Question: which biaxial strain in the (10-10) plane brings the density of Nb3VTe4Se4 (P3m1) to 7.126 g/cm³, within 0.020 g/cm³? We use PBE+D3(BJ) calculations in GPAW to find out. Pick the setting from this list: 0, +1, +2 and +3 %. Other values cannot be run.

At 0 %, the first run gives 7.182 g/cm³.

The current value is too high. Because stretching a crystal usually lowers its density, the next setting is +1 %. This run gives 7.082 g/cm³. The closest result is 7.082 g/cm³, from +1 %. It is still outside the tolerance. The target 7.126 g/cm³ lies between the results for the neighbours 0 % and +1 %. A straight line between these results crosses the target at about +0.6 %.